We determine the biaxial strain in the (001) plane at which the mean nearest-neighbour distance of TiSi (Pnma) reaches 2.468 Å to within 0.001 Å, using r2SCAN+D3(BJ) calculations in the unnamed code. No settings other than -0.5, 0, +0.5 and +1 % were included in the calculations.

The first calculation, at 0 %, gives 2.462 Å. The present value is too low. Because stretching a crystal usually moves its atoms apart, the appropriate next setting is +1 %, and this yields 2.468 Å. This value meets the target within the tolerance, and no further calculations are required.